Question: at which share of Te replaced by As does the lattice parameter c of BiSbTe3 (Cm) reach 9.239 Å, within 0.030 Å? Answered with PBE+D3(BJ) calculations in VASP 6.6.1. Runs are limited to 0, 5.56, 8.33 and 16.67 %.

At 0 % the calculation gives 9.678 Å.

First run at an extreme setting: the value is too high. All remaining settings lie on one side of it. Next is 5.56 %, with a result of 9.225 Å. This is within the tolerance, so the search ends.